Which of 8 crystals of space group Amm2 that contain tin has a bulk modulus of 78 GPa, within 3 GPa, is determined with PBEsol in VASP 6.6.1, the bulk modulus being calculated for one candidate at a time.

Values of the mean nearest-neighbour distance, obtained in earlier calculations, are given for each candidate in the following table.

| candidate | mean nearest-neighbour distance (Å) |
|---|---|
| BaSn2PbO6 | 2.17 |
| Si3SnC4 | 1.92 |
| Ba2TiSnO6 | 2.12 |
| Si7Sn | 2.38 |
| BaTi2SnO6 | 1.99 |
| Si5GeSn2 | 2.42 |
| SnPbSb2Cl2O4 | 2.38 |
| Si5Ge2Sn | 2.40 |

Earlier results for crystals of space group Amm2 that contain tin indicate that a larger mean nearest-neighbour distance mostly comes with a lower bulk modulus, and the candidates are chosen with this in mind. A bulk modulus of 194 GPa is obtained for the first candidate, Si3SnC4. Too high a value is obtained, so the search moves to a larger mean nearest-neighbour distance. For Si5Ge2Sn, with 2.40 Å, the result is 77 GPa. This crystal is therefore the one sought, and the search is ended.